Here we search for the strain along [010] under uniaxial stress that gives Al2In2P3N (Pmm2) a mean nearest-neighbour distance of 2.203 Å, to within 0.001 Å. The calculations are done with PBEsol, using the unnamed plane-wave code. To answer this, we work with a short list of settings: -3, -1.5, 0, +1.5 and +3 %. No other settings can be used for the runs.

The search starts at +1.5 %, where the result is 2.211 Å. At this point the result is too high. Here a basic fact helps us: stretching a crystal usually moves its atoms apart. Following it, we choose -1.5 % for the next run and obtain 2.199 Å. A straight line through the last two runs reaches the target at about -0.5 %. The nearest setting available is 0 %, and it gives 2.205 Å. The search stops here with no match. A straight line between the results for -1.5 % and 0 % reaches 2.203 Å at about -0.5 %, but those two neighbouring settings are the nearest we can use, and neither result is within the tolerance. The closer one is 0 %, at 2.205 Å.